Target for Li2NbBiO6 (R-3): a volume per atom of 11.153 Å³, within 0.010 Å³. I vary the biaxial strain in the (0001) plane and calculate each setting with PET-MAD-S 1.6 in UPET 0.3.1. The settings available to me are -1, -0.5, 0, +0.5 and +1 %, and no others.

I start at −0.5 %, which gives 11.080 Å³. The last result is too low, and stretching a crystal usually gives it more volume. I therefore chose +0.5 % as the next setting. Result: 11.200 Å³.

The linear estimate from the last two runs is about +0.11 %. Nearest setting available: 0 %. Result: 11.146 Å³. Close enough to 11.153 Å³. I stop the search after three runs.